Our aim is to find the biaxial strain in the (10-10) plane at which GaInSb2 (P3m1) has a density of 5.725 g/cm³, within 0.010 g/cm³. To this end we carry out a series of PBEsol calculations in VASP. The calculations, however, can be carried out only at -3.6, -2.4, -1.2 and 0 %, so any answer has to come from among these settings.

The search opens with a run at -3.6 %, which gives 5.884 g/cm³. So far the result is too high. Physics tells us that stretching a crystal usually lowers its density, and following that hint we move to -1.2 %, where the value comes out at 5.719 g/cm³.

This meets the target of 5.725 g/cm³ within the tolerance, which brings the search to an end. If we interpolate between the runs, the value of exactly 5.725 g/cm³ corresponds to about -1.29 %.